Search among films that contain sulfur for a given electron affinity

For 12 films that contain sulfur, the aim is to find one with an electron affinity of 4.961 eV (tolerance 0.060 eV). The electron affinity was obtained one candidate at a time, using PBEsol in VASP 6.6.1. The structures used were not relaxed with the present method but had been relaxed earlier with PBE. Earlier calculations provide band gap for all candidates, as summarised below.

| candidate | crystal structure | film | band gap (eV) |
|---|---|---|---|
| Ge2TeS(010) | Cm | 6.0 Å | 0.792 |
| Rh2S3(0001) | R-3c | 7.9 Å | 0.188 |
| Na2S(010) | Pnma | 10.8 Å | 1.791 |
| SnPb4SeS4(100) | I4mm | 8.5 Å | 1.179 |
| GaInS3(010) | Cm | 7.7 Å | 1.881 |
| LiScS2(11-20) | R-3m | 3.7 Å | 2.850 |
| Ga2S3(010) | Cc | 13.1 Å | 1.663 |
| In2Te2S(010) | Cm | 8.5 Å | 1.278 |
| ZnCd2SeS2(11-20) | P3m1 | 8.3 Å | 1.611 |
| Zn3TeSeS(11-20) | P3m1 | 4.1 Å | 2.511 |
| Cd5Te2Se2S(11-20) | R3m | 6.7 Å | 1.412 |
| CdHgS2(11-20) | R3m | 8.4 Å | 1.086 |

The choice was guided by a trend seen in earlier results for films that contain sulfur: a larger band gap mostly comes with a smaller electron affinity. Starting with SnPb4SeS4(100), a value of 3.478 eV is found. To bring the result up, Rh2S3(0001) was tried, having a smaller band gap of 0.188 eV. It gives 4.981 eV. This crystal is thus the one that was sought, found after two runs.